For ZrHf3O8 (I-42m), I searched for the strain along [001] under uniaxial stress that gives a minimum direct gap of 4.400 eV within 0.020 eV, using calculations with PBEsol in ABINIT. I could only run the calculations at -3, -2, -1 and 0 %.

I started at −3 % and got 4.085 eV. I began with the extreme setting, but the value it gave was too low. All remaining settings lay on one side of it. With −1 % I obtained 4.340 eV. To go further in the same direction, I ran 0 % next and obtained 4.395 eV. The run at 0 % gave 4.395 eV, which is close enough to 4.400 eV. In total I needed three runs.

All of the runs from this section are summarised below in the order they were made.

| strain (%) | minimum direct gap (eV) |
|---|---|
| −3 | 4.085 |
| −1 | 4.340 |
| 0 | 4.395 |